## Determination of the biaxial strain in the (001) plane at which WSi2 (I4/mmm) reaches a target volume per atom

Objective: find the biaxial strain in the (001) plane at which the volume per atom of WSi2 (I4/mmm) reaches 12.500 Å³ within 0.050 Å³. Each run is an LDA calculation in Quantum ESPRESSO. Runs are available only at the following settings: -3.6, -2.4, -1.2 and 0 %.

Run 1, at 0 %: 13.138 Å³.

As stretching a crystal usually gives it more volume, a value that is too high indicates on which side to continue. The next run uses -1.2 % and yields 12.884 Å³.

The last step went in the right direction but not far enough. The next run is at -2.4 %, further on, and gives 12.638 Å³.

Assuming a linear dependence between the last two runs gives -3.1 %. The closest setting available, -3.6 %, yields 12.401 Å³.

Between -3.6 % and -2.4 %, two neighbouring settings, the computed value passes through the target of 12.500 Å³. Neither run lies within the tolerance, however. The nearest value, 12.401 Å³, belongs to -3.6 %. A linear fit through both results reaches the target at about -3.1 %.